The aim of this search is to identify, among 11 single layers, one whose ionisation energy equals 7.150 eV to within 0.050 eV. Each candidate was calculated individually with GPAW at the SCAN level. All calculations used structures that had been relaxed beforehand with PBE.

Each candidate's band gap is already known from earlier calculations, and the values are tabulated as follows.

| candidate | band gap (eV) |
|---|---|
| InS | 1.96 |
| SnPbCl4 | 2.76 |
| PbPS3 | 2.29 |
| Hf2SnSeS5 | 1.07 |
| InSe | 1.69 |
| GeS | 2.03 |
| InTe | 1.57 |
| SnPS3 | 1.81 |
| Pb2SO | 1.54 |
| MnBiSbSe4 | 0.58 |
| Ga3Se2S | 2.38 |

For single layers, earlier calculations indicate that the ionisation energy is mostly higher where the band gap is larger. This relation informed the order in which candidates were examined.

The first calculation, for Hf2SnSeS5, yields an ionisation energy of 6.624 eV. Since the result is too low, a candidate with a larger band gap was selected, namely InTe (1.57 eV), which gives 5.623 eV. The result for InTe moved away from the target, contrary to the rule of thumb, so the band gap is evidently not the only factor. As the result falls short of the target, we turned to SnPbCl4, whose band gap is larger (2.76 eV). The calculated value is 7.144 eV. This crystal is therefore the one sought, and the search ends here.